The target was a volume per atom of 17.45 Å³, within 0.02 Å³, for TiAl (WC type), to be reached by choosing the biaxial strain in the (11-20) plane. The calculations were done with EAM in LAMMPS. Runs were possible only at -1.6, -0.8, 0 and +0.8 %.

A first run was made at +0.8 %, giving 17.79 Å³. The value so far was too high. Since stretching a crystal usually gives it more volume, the next run used -0.8 %, which gave 17.45 Å³. Since this lay within the tolerance, the search was complete.